We searched for the pressure at which Al2Sn (Immm) had a Fermi velocity of 14.05 ×10⁵ m/s, allowing a deviation of 0.03 ×10⁵ m/s. All runs used PBE in VASP 6.6.1. We restricted ourselves to 0, 1, 2, 3 and 4 GPa, because no calculations could be carried out at any other setting.

We began with a run at 2 GPa, which gave 14.20 ×10⁵ m/s.

The value was above the target, but a single run did not show the direction to move in. We tried 1 GPa next and got 14.05 ×10⁵ m/s.

That was close enough, and the search ended here.